The question is at which pressure the density of AlGaO3 (Cm) reaches 5.373 g/cm³, within 0.040 g/cm³. Calculations with PBE in VASP answer it. Each run must use one of the settings 0, 5, 10 and 20 GPa.

Run one is at 0 GPa. It gives 4.657 g/cm³. It is known that pressure raises the density. The value reached so far is too low. The next run therefore uses 10 GPa. Its result is 4.916 g/cm³. More of the same change is needed. At 20 GPa the value is 5.376 g/cm³. This lies within the tolerance, and the search ends.